This search seeks the strain along [001] under uniaxial stress for which the volume per atom of Mn2Sb (P4/nmm) equals 16.70 Å³ within 0.02 Å³. All runs are PBE calculations in GPAW. Only the settings -1.5, 0, +1.5 and +3 % are available for calculation.

The search starts at 0 %, which gives 16.40 Å³. The last result was too low. The relevant physical fact is that stretching a crystal usually gives it more volume. Accordingly, +3 % was chosen next. This run gave 16.71 Å³. This result matches the target of 16.70 Å³ within the tolerance. The search ends here, after two runs. An interpolation between the runs gives about +2.90 % for exactly 16.70 Å³.